We seek, among 11 crystals that contain oxygen, one whose volume per atom is 14.22 Å³ within 0.10 Å³, calculating the volume per atom of one candidate at a time with MACE-MPA-0 in MACE. Candidates and their known mean atomic mass:

| candidate | mean atomic mass (u) |
|---|---|
| In2CdO4 (spinel) | 58.0 |
| K2TaAsO6 (Fm-3m) | 43.0 |
| KNbO3 (cubic perovskite) | 36.0 |
| MgCu7O8 (Pm) | 37.3 |
| CdGe2SnO7 (C2) | 44.4 |
| GdGa2InO6 (Cm) | 50.8 |
| BaSrHfNbO6 (Pmmm) | 59.2 |
| BaSnB2O6 (R-3) | 37.4 |
| BaZrHfPbO6 (Pmmm) | 71.0 |
| NaAl3Ag2O6 (C2/m) | 34.6 |
| Zr3Nb2O10 (C2/m) | 41.3 |

The choice is guided by earlier results for crystals that contain oxygen, in which those with a higher mean atomic mass mostly also have a larger volume per atom. The first candidate is CdGe2SnO7. Its volume per atom: 13.39 Å³. Too low. Next candidate, higher in mean atomic mass: GdGa2InO6 (50.8 u), with 13.00 Å³. The result for GdGa2InO6 moved away from the target, against the rule of thumb. So mean atomic mass is not all that counts. The search continues. Since the last result is too low, the next candidate has a higher mean atomic mass: BaSrHfNbO6, at 59.2 u, giving 14.29 Å³. BaSrHfNbO6 meets the target with 14.29 Å³, after three runs.